Among 9 crystals of space group F-43m, a crystal with a maximum atomic spin moment of 3.9 μB ± 0.1 μB is sought. Candidates are calculated one by one with r2SCAN+SOC in VASP 6.6.1. Lattice parameters and atomic positions come from an earlier relaxation with r2SCAN.

Values of the density of states near the Fermi level from earlier calculations are given for each candidate in the table below.

| candidate | DOS within 0.2 eV of the Fermi level (states/eV per atom) |
|---|---|
| Fe2CoGe | 0.66 |
| Fe2CoSi | 0.52 |
| Fe2PtSn | 0.42 |
| MnCoIrGe | 0.25 |
| LiYbRhSb | 0.59 |
| MnCoPtGe | 0.20 |
| MnCoRhGe | 0.27 |
| Fe2PtSi | 0.37 |
| MnCoAuGe | 0.38 |

The selection uses a trend seen in earlier results for crystals of space group F-43m: a higher density of states near the Fermi level mostly comes with a smaller maximum atomic spin moment. Starting with MnCoIrGe gives 3.5 μB. Below target, so the next choice is MnCoPtGe, with a lower density of states near the Fermi level of 0.20 states/eV per atom. It yields 3.9 μB. With 3.9 μB, MnCoPtGe lies within the tolerance. The search ends after two runs.